Finding the strain along [001] under uniaxial stress that gives YBi2ClO4 (P4/mmm) a target minimum direct gap

At which strain along [001] under uniaxial stress does the minimum direct gap of YBi2ClO4 (P4/mmm) reach 2.886 eV, within 0.009 eV? You answer this with HSE06@PBE calculations in GPAW. The crystal structures were relaxed with PBE before these calculations. You can run the calculation only at 0, +0.75, +1.5 and +2.25 %.

The first run, at 0 %, gives 2.817 eV. Since the first run sits at an end of the available range and falls short of the target, the search continues on the one side that is left. The next run uses +1.5 % and gives 2.915 eV. A straight line through the two latest points meets the target at roughly +1.06 %. At +0.75 %, the nearest setting, the result is 2.868 eV. None of the available settings works. The results for +0.75 % and +1.5 % enclose the target of 2.886 eV, and both lie outside the tolerance. Of the two, +0.75 % comes closest with 2.868 eV. A linear estimate places the target at about +1.04 %.